Aim: among 13 crystals that contain indium, find one with an effective hole mass of 2.8 mₑ (tolerance 0.1 mₑ). Each candidate is calculated in turn with PBEsol, using Quantum ESPRESSO.

Earlier calculations already give the minimum direct gap of every candidate. Listed below.

```
candidate             minimum direct gap (eV)
Mg2GaIn3O8 (R-3m)                        1.97
YAl2InN4 (Pmm2)                          1.25
In6AsP5 (C222)                           0.39
Al3Ga2In2As7 (I-4m2)                     0.67
Al2GaInP4 (P-42m)                        1.53
Ga5In2P7 (R3m)                           0.93
Al4InN5 (R3m)                            1.33
Y2GaInN4 (R3m)                           1.17
AlInSn2O6 (R3)                           1.57
Al2InF9 (P4/mmm)                         5.13
Ga4InSb2P3 (Cm)                          0.31
GaInS3 (R32)                             0.59
Sc4InN5 (I4/m)                           1.45
```

Earlier results for crystals that contain indium show that those with a larger minimum direct gap mostly have a larger effective hole mass. Used this to choose the next candidate.

Started with In6AsP5. Its effective hole mass comes out at 0.1 mₑ.

Since the last result is too low, tried Al2InF9 (a larger minimum direct gap, 5.13 eV) and got 2.8 mₑ.

Match found: this is the crystal that was looked for. Search closed.